Here it is shown how the biaxial strain in the (001) plane can be found at which the volume per atom of AlAs (zinc blende) equals 21.78 Å³ to within 0.03 Å³. Each run is a calculation with LDA in CP2K. For this question, the settings at which runs can be carried out are -2.25, -1.5, -0.75 and 0 %, and no others.

First, the calculation is run at 0 %, giving 22.32 Å³. So far the result is too high. It is known that stretching a crystal usually gives it more volume. Accordingly, -1.5 % is tried next, and 21.97 Å³ is obtained.

By a linear estimate through the last two points, about -2.31 % would be needed. The run is therefore made at -2.25 %, the nearest available setting, and gives 21.78 Å³. The difference from the target, 21.78 Å³, is now within the tolerance, so the search can be ended.

The table below summarises the runs described above, listed in the order in which they were performed.

```
strain (%),volume per atom (Å³)
0,22.32
-1.5,21.97
-2.25,21.78
```